At which pressure does the minimum direct gap of S (R-3) come to 3.55 eV? The tolerance is 0.03 eV. Runs are done with GLLB-SC in GPAW 26.7.0. The input structures had been relaxed with HSE06+D3 first. Calculations can be done for 0, 0.5, 1 and 2 GPa and for no other settings.

First setting 0.5 GPa. The value comes out as 3.69 eV.

This is too high. One run does not show which way to go, so a second run is made at 0 GPa. It gives 3.88 eV.

Drawing a straight line through the two latest runs points to about 0.87 GPa. So the next run is at 1 GPa, which gives 3.54 eV.

The target was 3.55 eV. This result is within the tolerance. No further runs are needed.